The task is to find the share of Zr replaced by Nb at which ZrB2 (P6/mmm) has a mean nearest-neighbour distance of 2.059 Å, to within 0.003 Å. Calculations with PET-OMAD-S, run in UPET, are used for this. Runs can be carried out at 0, 33.3, 66.7 and 100 %, and at no other setting.

The search starts at 66.7 %. The result there is 2.009 Å. The result falls short of the target, but from one run alone the direction of change is unknown. A second run at 100 % gives 2.002 Å.

The step was in the wrong direction. We go to the other side, to 33.3 %, and obtain 2.028 Å. The last step went in the right direction but not far enough. The next run is at 0 %, further on, and gives 2.057 Å. The result lies within the tolerance of the target value, and the search stops after four runs.